## Control of density in Si3Ge3N8 (Pm) by share of Si replaced by Sn

Using SIESTA at the vdW-DF-C09 level, we search for the share of Si replaced by Sn at which Si3Ge3N8 (Pm) attains a density of 5.2 g/cm³, to within 0.1 g/cm³. The settings considered here are limited to 0, 33.3, 66.7 and 100 %.

At 33.3 %, the first run returns 4.8 g/cm³. The value is too low. Since one run alone does not show which way to proceed, a further run is made at 100 %, which yields 5.6 g/cm³. A straight line through the last two runs reaches the target at approximately 67 %. The nearest available setting, 66.7 %, gives 5.2 g/cm³. Agreement with 5.2 g/cm³ is thus achieved within the tolerance, concluding the search after three runs.